The aim is to locate the biaxial strain in the (001) plane for which the volume per atom of Si2Ge3Sn (I-4m2) comes to 22.7 Å³ within 0.1 Å³, using PET-OMAD-S in UPET. Runs are only possible at -3, -1.5, 0, +1.5 and +3 %, so the answer has to come from one of those settings.

At +1.5 %, the first result is 23.8 Å³. At this point the result is too high. We know that stretching a crystal usually gives it more volume, so the search moves to −1.5 %, and that run gives 23.1 Å³. A straight line through the last two runs reaches the target at about −3.2 %. The nearest available setting is −3 %, which gives 22.7 Å³. That falls within the tolerance, so no further runs are needed.